The question here is at which pressure the lattice parameter a of Al6Sb2As3P (Cm) reaches 17.78 Å, within 0.03 Å. We answer it with PBE calculations in VASP 6.6.1. The available settings for this search are 0, 2, 4 and 8 GPa, so the answer has to be taken from these alone.

The first run, at 0 GPa, gives 17.98 Å. With the value too high, the choice of the next setting follows from the fact that pressure usually shortens the lattice parameters. Accordingly, 4 GPa is tried next, and it yields 17.63 Å. Based on a linear estimate through the last two runs, the target should lie at about 2.3 GPa. At 2 GPa, the nearest available setting, the result is 17.80 Å. This is within the tolerance of the target, so the search ends here.

For reference, every run from the preceding steps is collected here in chronological order.

```
pressure (GPa),a (Å)
0,17.98
4,17.63
2,17.80
```